Question: which of 12 crystals that contain gallium has a Debye temperature of 502.4 K, within 20.0 K? The Debye temperature is calculated with PET-MAD-S 1.6 in UPET, one candidate at a time.

We start from known values. Earlier calculations give the following volume per atom for the candidates:

| candidate | structure | volume per atom (Å³) |
|---|---|---|
| Y2Sc4AlGaN8 | P1 | 11.7 |
| AlGaBP3 | Imm2 | 17.2 |
| Ga5As4P | Imm2 | 22.3 |
| GaSb | rock salt | 23.6 |
| AlGaIn4As6 | P3m1 | 26.6 |
| Al3GaPd4 | R3 | 14.5 |
| GaIn2P3 | I-4m2 | 23.8 |
| AlGaAu | half-Heusler | 18.5 |
| AlGa6InSb6As2 | Imm2 | 28.2 |
| AlGaIn2N4 | Pm | 13.2 |
| Ga2InBi2P | P3m1 | 29.9 |
| La3GaIn2Pt3 | Amm2 | 23.2 |

For crystals that contain gallium, a larger volume per atom mostly goes with a lower Debye temperature. We use this to pick the next candidate. AlGaAu is calculated first. It gives 224.9 K. The result is below the target. So the next pick is Y2Sc4AlGaN8, with a smaller volume per atom of 11.7 Å³. It gives 708.1 K. Draw a straight line through the last two results. The target falls at a volume per atom of roughly 14.6 Å³. Next: Al3GaPd4, with 14.5 Å³. It gives 376.8 K. Linear estimate from the last two results: a volume per atom of about 13.4 Å³. The nearest remaining candidate is AlGaIn2N4 (13.2 Å³). Result: 508.7 K. AlGaIn2N4 gives 508.7 K. This meets the target of 502.4 K. The search took four runs.